# Search of crystals that contain lanthanum for a target density of states near the Fermi level

Objective: identify which of 12 crystals that contain lanthanum has a density of states near the Fermi level of 0.374 states/eV per atom, within 0.020 states/eV per atom. The density of states near the Fermi level is calculated with PBE in SIESTA, one candidate at a time.

Candidate volumes per atom from earlier calculations are tabulated below.

```
candidate,structure,volume per atom (Å³)
LaZrGa2Pb2,Amm2,26.1
CaLa2HfZn4,R-3m,23.5
CsLaIrO4,I4mm,15.3
LaNi2P2,I4/mmm,15.7
KLaBi,I4/mmm,42.0
LaAl2,cubic Laves,22.6
SrLaSn2O6,R32,14.9
LaNi2,cubic Laves,16.5
La2CuO4,I4/mmm,13.7
LiLaSi3,I4mm,19.0
LaZn3Si2,P6/mmm,18.4
LaPd2,P6/mmm,22.8
```

Earlier results for crystals that contain lanthanum show that a larger volume per atom mostly goes with a higher density of states near the Fermi level. This guides the choice among crystals that contain lanthanum.

The search starts with LaZn3Si2, which gives 0.455 states/eV per atom. The last value is too high. Moving to a smaller volume per atom, the next candidate is LaNi2P2, with 15.7 Å³. It gives 0.394 states/eV per atom. This crystal meets the target of 0.374 states/eV per atom within tolerance. The search ends after two runs.